At which biaxial strain in the (100) plane does YScInN3 (I4mm) attain a density of 6.20 g/cm³, within 0.02 g/cm³? PBE calculations in Quantum ESPRESSO 7.5 address this. We considered exclusively the values -3, -2, -1 and 0 %.

The first run, at 0 %, gives 6.08 g/cm³. Because stretching a crystal usually lowers its density, a result that is too low points to −1 % as the next setting. This run gives 6.17 g/cm³. Further along, at −3 %, the result is 6.35 g/cm³. The target lies between the results at −3 % and −1 %, so −2 % is next. It gives 6.26 g/cm³. No setting meets the tolerance. The target of 6.20 g/cm³ lies between the results for the neighbouring settings −2 % and −1 %, yet neither is close enough. The closest is −1 %, with 6.17 g/cm³. A straight line between the two results reaches the target at about −1.3 %.